Which of the films that contain germanium has the wanted work function?

Here the question is which of 11 films that contain germanium reaches a work function of 4.301 eV, give or take 0.030 eV. The work function is computed for one candidate at a time, with PBE in GPAW.

Earlier calculations provide the mean nearest-neighbour distance of all candidates, listed here.

| candidate | crystal structure | film | mean nearest-neighbour distance (Å) |
|---|---|---|---|
| LaIrGe3(100) | I4mm | 6.7 Å | 2.595 |
| LaPt2SiGe(100) | P4/nmm | 8.7 Å | 2.601 |
| ScTaGe4(110) | F222 | 4.5 Å | 2.575 |
| CoGe(100) | C2/m | 17.4 Å | 2.382 |
| Rh2SiGe(100) | Pmn2_1 | 4.8 Å | 2.402 |
| TiPtSiGe(010) | Pmc2_1 | 13.1 Å | 2.506 |
| Ge3Sn4(001) | C2/m | 18.5 Å | 2.868 |
| SiGe2Pb(010) | Pmn2_1 | 8.5 Å | 2.487 |
| CoPtGe2(100) | Pmn2_1 | 7.2 Å | 2.377 |
| MgMnGe(100) | P4/nmm | 7.8 Å | 2.557 |
| Pt2SiGe(100) | Pmn2_1 | 5.5 Å | 2.433 |

Earlier results for films that contain germanium show that those with a larger mean nearest-neighbour distance mostly have a smaller work function, and we use this to guide the choice.

Starting with ScTaGe4(110), we obtain 4.097 eV.

The value is too low. TiPtSiGe(010), whose mean nearest-neighbour distance is smaller at 2.506 Å, comes next and gives 4.764 eV.

We next take MgMnGe(100), whose mean nearest-neighbour distance of 2.557 Å is closest to the linear estimate of 2.554 Å from the last two results. It gives 4.191 eV.

After three runs, we stop the search without having found the crystal we were looking for. The rule we followed, together with the values obtained so far, places the wanted mean nearest-neighbour distance between 2.506 Å and 2.557 Å. No candidate left on the list lies in that interval. The nearest value we obtained was 4.191 eV, for MgMnGe(100).